# Tuning the surface energy of BN (zinc blende) by thickness of a film with (110) faces

This section determines, by PBE calculations in ABINIT 10.8.3, the thickness of a film with (110) faces for which the surface energy of BN (zinc blende) is 2.800 J/m², within 0.001 J/m². The admissible settings for a run are limited to 3.8, 6.4, 9 and 11.5 Å.

Starting at 6.4 Å, the calculation gives 2.823 J/m².
This value is too high, and a single run does not show which way to go. A second run is therefore made at 9 Å, giving 2.802 J/m².
The next run continues in the same direction, to 11.5 Å, as the last step did not go far enough. It gives 2.800 J/m².
As this is within the tolerance of the target value, no further runs were made. The search required three runs.

The following table gives all runs in order of execution.

| thickness (Å) | surface energy (J/m²) |
|---|---|
| 6.4 | 2.823 |
| 9 | 2.802 |
| 11.5 | 2.800 |